Among 10 crystals of space group Cmcm, the search looks for one whose band gap on the k-point mesh comes to 2.0 eV, give or take 0.1 eV, calculating candidates one by one with PBE+U in VASP. Gaps under 0.1 eV are given as zero.

Each candidate's formation energy has been calculated before, and those values are collected below.

```
candidate	formation energy (eV/atom)
CsGdHgSe3	-1.47
Mn2SnO5	-1.95
KHfFeF7	-3.54
Fe4O3F5	-2.21
GaTlNi2O5	-1.40
HfCo2O5	-2.19
Cs3FeNiO4	-1.42
CsTiCoF7	-3.18
EuTmCuS3	-1.93
EuCo3Ni2P3	-0.73
```

Earlier results for crystals of space group Cmcm offer a useful guide: among them, a higher formation energy mostly goes with a smaller band gap on the k-point mesh. That pattern shapes the choice of which candidate to try.

1. To start with, Cs3FeNiO4 is calculated and gives 1.6 eV.
2. The result falls short, which calls for a crystal with a lower formation energy. The choice falls on EuTmCuS3, at −1.93 eV/atom, and the calculation gives 1.1 eV.
3. With EuTmCuS3, the value went the wrong way, which shows that the formation energy is not the only thing that matters. Even so, the search carries on. Since the value is below the target, the search moves to a crystal with a lower formation energy, namely Fe4O3F5 (−2.21 eV/atom), which gives 2.0 eV.

That falls inside the tolerance, so this is the crystal the search set out to find.